To find a crystal among 11 crystals that contain phosphorus with a shear modulus of 85.59 GPa, within 3.00 GPa, the candidates were calculated one by one with PET-OMAD-S, using UPET 0.3.1. Before the search, the volume per atom of every candidate was available from earlier work, and these values were tabulated as follows.

| candidate | structure | volume per atom (Å³) |
|---|---|---|
| SrCd2P2 | P-3m1 | 23.12 |
| Mg3SbP | Pmm2 | 24.98 |
| Sr3SbP | Pmm2 | 39.73 |
| AlGa2InP4 | P-42m | 21.44 |
| B7PN6 | I-4m2 | 6.52 |
| In4SbP3 | R3m | 27.46 |
| Al2InSbP2 | P3m1 | 24.37 |
| Nb2AsP | Pmm2 | 16.40 |
| NbReP2 | Pmm2 | 14.49 |
| ZnInPTe | R3m | 26.65 |
| GaIn2AsP2 | I-4m2 | 24.43 |

Earlier results for crystals that contain phosphorus showed that those with a larger volume per atom mostly had a lower shear modulus, and this guided the choice of candidates.

For the first candidate, Al2InSbP2, the calculation gave a shear modulus of 27.01 GPa. Since the result was too low, the next candidate was chosen with a smaller volume per atom. This was AlGa2InP4 (21.44 Å³), which gave 38.35 GPa. From the last two results, a straight line suggested a volume per atom of about 9.23 Å³. Among those left, B7PN6 was nearest at 6.52 Å³, and its result was 308.54 GPa. A straight line through the last two results gave about 18.83 Å³ for the volume per atom at the target. The candidate left closest to this was Nb2AsP, at 16.40 Å³, and it gave 83.85 GPa. The search therefore ended with this crystal, which came within the tolerance of the target.